Using r2SCAN in VASP 6.6.1, we go through 12 crystals that contain bismuth one at a time, looking for a mean nearest-neighbour distance of 2.81 Å within 0.05 Å. The table below gives the mean atomic mass of each candidate, which is known beforehand.

```
candidate      structure  mean atomic mass (u)
Li6BiSb             Pmmn                    47
Sr2NbBiO6           Amm2                    57
LaAuBiSb            Pmm2                   167
ScGeBiTe4          I-4m2                   120
TlBiTe2             R-3m                   167
SnBi           NiAs type                   164
B12Bi2SbAs3P6         Pm                    45
BiPSe4              Cmcm                    93
La2BiO2           I4/mmm                   104
InAu2BiO4          P-3m1                    98
In4BiSb3           P-43m                   129
La2BiN            P4/nmm                   125
```

Earlier results give a guide for crystals that contain bismuth: when the mean atomic mass is higher, the mean nearest-neighbour distance is mostly larger as well.

Our first calculation, for SnBi, gives 3.17 Å. Too high, so we move to a lower mean atomic mass and try In4BiSb3 (129 u), which gives 2.86 Å. That matches 2.81 Å within the tolerance, so this crystal is our answer.